### Screening crystals that contain magnesium for a given band gap

A band gap of 3.574 eV, within 0.100 eV, is the target. The 11 candidates are crystals that contain magnesium, and each is calculated individually with LDA (VWN) in FLEUR MaX-R8.1. Before these calculations, all structures were relaxed with PBEsol. The table below gives the known mean atomic mass for every candidate.

```
candidate    structure  mean atomic mass (u)
MgAgAuSn         F-43m                111.96
MgO        zinc blende                 20.15
MgZn2Se3         I-4m2                 65.33
MgZn2Te3          P3m1                 89.64
Mg3P2            P-3m1                 26.97
MgPb2SeS2        P-3m1                 96.97
KMgP            P4/nmm                 31.46
Mg5Hg             P2/m                 53.69
MgTiO3             R3c                 24.03
MgCdTeS           P3m1                 74.09
Li2MgSb       P6_3/mmc                 39.99
```

Among crystals that contain magnesium, a higher mean atomic mass mostly goes with a smaller band gap, as earlier results show. The search uses this to choose the next candidate.

1. MgZn2Te3 is calculated first. The result is 1.177 eV.
2. Since the result is too low, KMgP is chosen next for its lower mean atomic mass of 31.46 u. It yields 1.601 eV.
3. Being below the target, this calls for a candidate with a lower mean atomic mass. MgO, at 20.15 u, gives 3.525 eV.

The target was 3.574 eV, and this result lies within the tolerance. This crystal is therefore the one that was sought.